The task is to find which of 10 crystals that contain sodium has a band gap of 3.33 eV, within 0.10 eV. The band gap is calculated for one candidate at a time with B3LYP in the unnamed plane-wave code. Before these calculations, all structures were relaxed with PBE. The candidates and their known mean atomic mass are listed below.

```
candidate       structure  mean atomic mass (u)
NaSr2Ta3O10        P4/mmm                  56.3
Na2WO4               Cmcm                  42.0
NaCa2Ta3O10        P4/mmm                  50.4
NaMg2Ta3O10        P4/mmm                  48.4
NaTa3Zn2O10        P4/mmm                  53.5
Na2MoO4              Cmcm                  29.4
Na2SO4               Cmcm                  20.3
Ba2NaTa3O10        P4/mmm                  62.5
Na2O         antifluorite                  20.7
NaCaAsO4             Pnma                  28.9
```

The selection relies on a trend seen in earlier results for crystals that contain sodium: a higher mean atomic mass mostly accompanies a smaller band gap.

The first calculation, for NaTa3Zn2O10, gives 1.81 eV. This is below the target, so a crystal with a lower mean atomic mass is taken next: NaMg2Ta3O10, with a mean atomic mass of 48.4 u. It gives 3.33 eV. This meets the target within the tolerance, and the crystal sought is thus identified.